We determine, with PET-OMat-S calculations in UPET, the strain along [1-100] under uniaxial stress that brings the volume per atom of Zr3Al3C5 (P6_3/mmc) to 12.184 Å³ within 0.005 Å³. The available settings are limited to -1.5, -1, -0.5 and 0 %.

A first calculation at 0 % gives 12.286 Å³.
Given that stretching a crystal usually gives it more volume and that the present value is too high, the next run uses -1 %. Its result is 12.218 Å³.
Drawing a straight line through the last two results gives about -1.50 % for the target. We use -1.5 %, the nearest available setting, and obtain 12.184 Å³.
The target value 12.184 Å³ is reached within the tolerance, which ends the search.